### Finding the biaxial strain in the (0001) plane that gives In5AsP4 (R3m) the wanted volume per atom

At which biaxial strain in the (0001) plane does the volume per atom of In5AsP4 (R3m) reach 27.3 Å³, within 0.1 Å³? We answered this with calculations using MACE-MPA-0 in MACE. Calculations are available only at -3, -1.5, 0, +1.5 and +3 %, so the answer is limited to these settings.

The search began at -3 %, where the value is 26.2 Å³. Given that stretching a crystal usually gives it more volume, a value that is too low points toward 0 %, and the run there gave 27.3 Å³. The result falls within the tolerance, so no further runs are needed. In total the search took two runs.